We asked at which pressure the band gap of ScGaSi2O7 (C2) reaches 4.39 eV, to within 0.02 eV, and answered this with PBE calculations in CP2K. Before these calculations, the structures were relaxed with a different method, PBEsol. Only the settings 0, 5, 10 and 15 GPa are accessible in these calculations.

We started at 15 GPa, which gives 4.67 eV.

Because the first run was made at an extreme setting and its value came out too high, the search can move in one direction only. With 5 GPa, the result is 4.39 eV.

The result falls within the tolerance, which completes the search after two runs.